**The density of crystals that contain silver: a search for a target value**

Calculations with PBEsol in the unnamed plane-wave code are used to identify which of 10 crystals that contain silver reaches a density of 6.21 g/cm³, within 0.20 g/cm³, by taking the candidates one at a time.

Each candidate's mean atomic mass, known beforehand, appears in the table that follows.

| candidate | mean atomic mass (u) |
|---|---|
| Sr2AgSbO6 (I4/m) | 50.09 |
| In3AgAs2Se2 (P-4m2) | 95.01 |
| AgHgN (P-6m2) | 107.49 |
| Ti2Al5Ag (Amm2) | 42.31 |
| Na4AgBr2Cl3 (Immm) | 46.60 |
| AgAuSn6Bi2 (C2) | 143.51 |
| CuAg2Rh (P4/mmm) | 95.55 |
| AlAgSiTeSe3 (P1) | 75.35 |
| SrAg5 (P6/mmm) | 104.50 |
| TiAlCuAg (P4mm) | 61.57 |

Among crystals that contain silver, a higher mean atomic mass has mostly gone together with a higher density in earlier results, and the search uses this to decide which candidate to try.

We start with Ti2Al5Ag, for which the calculation gives 4.49 g/cm³. Being below the target, the result points toward a higher mean atomic mass, so we calculate TiAlCuAg (61.57 u) and find 6.94 g/cm³. The linear estimate based on the two most recent results is a mean atomic mass of about 55.83 u. Sr2AgSbO6 comes closest among the remaining crystals, at 50.09 u, and gives 6.24 g/cm³. With that, the search is over, since this crystal matches the target within the tolerance after three runs.